Among 8 crystals of space group I-4m2 that contain phosphorus, a crystal is sought whose elastic constant C11 equals 141.95 GPa to within 1.00 GPa. Candidates are calculated one after the other with PET-OMAD-S in UPET. For each candidate, the formation energy has been obtained in earlier calculations. These values are as follows.

```
candidate  formation energy (eV/atom)
AlGa4P5                        −0.434
Al3PN2                         −0.959
Ga3AsP2                        −0.367
Ga3BiP2                        −0.174
Ga5AsP4                        −0.381
AlGa2SbP2                      −0.315
Al2InP3                        −0.435
Al3AsP2                        −0.519
```

Within crystals of space group I-4m2 that contain phosphorus, earlier results show a lower elastic constant C11 mostly accompanying a higher formation energy, which guides the selection.

1. The search begins with Ga3AsP2, which gives 138.04 GPa.
2. The result lies below the target. Moving to a lower formation energy, the next candidate is Ga5AsP4, at −0.381 eV/atom, and it gives 141.59 GPa.

The target is reached with Ga5AsP4, whose calculated value is 141.59 GPa, after two runs.